We want the lattice parameter a of LiI (rock salt) at 5.92 Å, within 0.01 Å, and need the pressure that gets us there. Method: PET-OMat-S, program: UPET 0.3.1. The available settings are limited to 0, 1, 2 and 3 GPa, and the answer must be sought among these.

Run 1 at 0 GPa gives 6.02 Å.
The value so far is too high. Since pressure usually shortens the lattice parameters, the next run uses 2 GPa, which gives 5.85 Å.
Going by a linear estimate, about 1.2 GPa. The nearest setting is 1 GPa, giving 5.92 Å.
That is within the tolerance, so the search stops here after three runs.